For InSb (zinc blende), the share of Sb replaced by Bi is to be found at which the mean nearest-neighbour distance comes to 2.821 Å, with a tolerance of 0.004 Å. The runs are done with PET-OMAD-S in UPET. Runs can be performed at the following settings only: 0, 25, 50, 75 and 100 %.

The search is started at 75 %, where 2.866 Å results. The result is too high, and the direction cannot be told from a single run. At 25 %, 2.835 Å is then found. Linear estimation from the last two runs points to about 2 %, so 0 % is used as the nearest setting. This yields 2.822 Å. The result lies close enough to the target, and no further runs are needed. In total, three runs were made.

All runs described above are listed in the table below, in the order in which they were carried out.

| share replaced (%) | mean nearest-neighbour distance (Å) |
|---|---|
| 75 | 2.866 |
| 25 | 2.835 |
| 0 | 2.822 |